The question is which of 11 crystals of space group R-3m has a shear modulus of 27.3 GPa, within 3.0 GPa. The shear modulus is calculated for one candidate at a time with rev-vdW-DF2 in CP2K.

The volume per atom of each candidate is known from earlier calculations and is listed below.

| candidate | volume per atom (Å³) |
|---|---|
| GeSe | 24.9 |
| Ga2Te2Se | 25.8 |
| Sb2S3 | 24.6 |
| Ti2Si | 17.3 |
| YAlN2 | 11.6 |
| Hf3TiTe8 | 30.9 |
| ZrTaC2 | 11.9 |
| ScGaN2 | 10.6 |
| Sb2Se3 | 27.8 |
| CdCl2 | 25.4 |
| MgAl | 20.0 |

For crystals of space group R-3m, those whose volume per atom is larger have mostly had a shear modulus that is lower, according to earlier results. That guides which candidate comes next. I start with CdCl2, which gives 10.5 GPa. That is too low, so the next candidate should have a smaller volume per atom: Sb2S3, with 24.6 Å³. It gives 26.6 GPa. That matches the target of 27.3 GPa, and the search stops after two runs.